## The mean nearest-neighbour distance of FeCo (Imma) as a function of thickness of a film with (001) faces

We want to find the thickness of a film with (001) faces at which FeCo (Imma) has a mean nearest-neighbour distance of 2.416 Å, to within 0.003 Å. The calculations use PBE in Quantum ESPRESSO 7.5. Calculations can be done at 4, 8.1, 12.1 and 16.1 Å and at no other settings.

The first run, at 12.1 Å, gives 2.429 Å. Too high so far. A second run at 8.1 Å, to learn the direction, gives 2.417 Å. This is within the tolerance, and no further runs are needed.